Target: volume per atom of InSb (zinc blende) equal to 28.8 Å³ ± 1.0 Å³, varying the pressure. Method: PBE, run in the unnamed plane-wave code. The set of permitted settings is restricted to -2, -1, 0, 3, 5, 7, 15, 50, 75 and 100 GPa.

At 100 GPa the calculation yields 19.6 Å³. It is known that pressure lowers the volume per atom. With the present value too low, the next run uses 7 GPa and gives 31.9 Å³. From the last two runs a linear estimate gives about 30.4 GPa, so the next run is at 15 GPa, the nearest setting to it. It returns 28.9 Å³. With this result the target of 28.8 Å³ is reached within the tolerance, and the search stops.